**Finding a crystal with a chosen band gap among crystals that contain titanium**

Which of 13 crystals that contain titanium has a band gap of 1.8 eV, within 0.1 eV? To answer this, the band gap is calculated for one candidate at a time with PBE in VASP.

Values of the mean nearest-neighbour distance for all candidates, obtained in earlier calculations, are collected in the table below.

| candidate | structure | mean nearest-neighbour distance (Å) |
|---|---|---|
| TiCuS2 | P-3m1 | 2.4860 |
| TiTaW2Si4 | Pmm2 | 2.5776 |
| PbTiO3 | I4/m | 1.9312 |
| Sc2Ti2O7 | Fd-3m | 1.9992 |
| BaSr2Ti3O9 | Cmmm | 2.1394 |
| ZrHf2TiO8 | P2 | 2.0183 |
| TiPt3Si3Ge | Pm | 2.4663 |
| SrTiAl2O6 | P-3m1 | 1.9168 |
| RbTiCuN2 | P-4m2 | 2.2187 |
| LaTiTaO6 | P312 | 2.0348 |
| TiNbAl6 | C2/m | 2.7142 |
| Ti2TaAlW4 | P4/mmm | 2.7565 |
| ZrTiO4 | C2/m | 1.9812 |

The choice is guided by earlier results for crystals that contain titanium: within that group, those with a larger mean nearest-neighbour distance mostly show a smaller band gap.

First, ZrHf2TiO8 is calculated, giving a band gap of 3.0 eV.

The result is above the target, which points to a crystal with a larger mean nearest-neighbour distance. RbTiCuN2, whose mean nearest-neighbour distance is 2.2187 Å, gives 0.7 eV.

On a straight line through the two latest results, the target corresponds to a mean nearest-neighbour distance of about 2.1229 Å. Among the remaining candidates BaSr2Ti3O9 is nearest, with 2.1394 Å. Its value is 1.8 eV.

The crystal sought has therefore been found, after three runs.